**Search among chlorine-doped crystals that contain sulfur for a target substitution energy**

Which of 10 chlorine-doped crystals that contain sulfur has a substitution energy of 0.586 eV, within 0.080 eV? The substitution energy is calculated with r2SCAN in VASP 6.6.1, one candidate at a time.

Earlier calculations give the distance to the site's neighbours of each candidate, listed below.

```
candidate,crystal structure,defect,mean distance to neighbours (Å)
Zn3SeS2,P3m1,"Cl-doped, cell of 24 atoms",2.559
Na4SeSO8,F222,"Cl-doped, cell of 28 atoms",2.685
Cd3SeS2,P3m1,"Cl-doped, cell of 24 atoms",2.786
Pb4Se3S,P4/mmm,"Cl-doped, cell of 32 atoms",3.173
LaCuSO,P4/nmm,"Cl-doped, cell of 32 atoms",3.222
ZnS,wurtzite,"Cl-doped, cell of 36 atoms",2.534
Cd3TeSeS,P3m1,"Cl-doped, cell of 36 atoms",2.858
Zn3Al2S6,R3,"Cl-doped, cell of 33 atoms",2.410
Cd3Hg3Se4S2,P3m1,"Cl-doped, cell of 36 atoms",2.931
Rh3Pb2S2,R-3m,"Cl-doped, cell of 28 atoms",2.474
```

The choice is guided by earlier results for chlorine-doped crystals that contain sulfur: in these, a larger distance to the site's neighbours mostly accompanies a lower substitution energy.

The calculation for Cl-doped Zn3Al2S6, the first candidate, gives a substitution energy of 1.767 eV. The result exceeds the target, so the search turns to a larger distance to the site's neighbours. With Cl-doped Cd3TeSeS, whose distance to the site's neighbours is 2.858 Å, the value is 0.585 eV. The crystal therefore meets the requirement, and the search stops after two runs.